Our question is which of 11 crystals that contain tin has an effective hole mass of 0.4 mₑ, allowing a tolerance of 0.1 mₑ. We calculate the effective hole mass with PBE in the unnamed plane-wave code, one candidate after another. We can draw on earlier calculations here, since they give the band gap of every candidate. The table that follows summarizes them.

```
candidate      structure  band gap (eV)
SiGe4SnN8            R3m            1.4
ZrHf2Si4SnO16       Immm            2.1
Sr4HgSnS6          P-3m1            1.3
KSn2BiO6            C2/m            1.9
MgZn2Sn3O6          P3m1            0.8
MgCdSn2O6             R3            1.6
NaSnP             P6_3mc            0.6
GeSnC2            P6_3mc            1.2
GeSnPb2Cl8            Pm            2.9
ZrHf2SnO8            R3m            2.5
CdSnPb4Te6         P-3m1            0.5
```

Earlier results for crystals that contain tin show that those with a larger band gap mostly have a larger effective hole mass as well, and we can use this to guide our choice.

1. To get started, we calculate CdSnPb4Te6 and obtain 0.2 mₑ.
2. This is too low, so we next try a crystal with a larger band gap: NaSnP, whose band gap is 0.6 eV. It gives 0.4 mₑ.

So this is the crystal we were looking for, with a result close enough to 0.4 mₑ. The search took two runs.